The question here is at which thickness of a film with (10-10) faces the density of states near the Fermi level of Zr2AlN (P6_3/mmc) comes to 0.67 states/eV per atom, to within 0.01 states/eV per atom. Calculations with PBEsol in Quantum ESPRESSO are used to find it. For this question, results are available only for 5.6, 8.4, 11.2 and 14 Å.

Our starting point is 14 Å. There the result is 0.59 states/eV per atom.

Since the first run sat at an extreme setting and gave too low a value, only one direction is left to search. The next run used 11.2 Å. It gave 0.67 states/eV per atom. With this, the target of 0.67 states/eV per atom is met within the tolerance, and we stop.